Goal: a volume per atom of 14.875 Å³ for ZrCu2P2 (P-3m1), within 0.020 Å³, by choosing the strain along [0001] under uniaxial stress. Method: PBEsol, run in VASP. Runs are available only at -2.4, -1.2, 0, +1.2 and +2.4 %.

At 0 %, the first run yields 15.041 Å³. At this point the value is too high. A known fact helps here: stretching a crystal usually gives it more volume. It points the search toward -2.4 %. The value for -2.4 % is 14.875 Å³. This falls within the tolerance. No further runs are needed.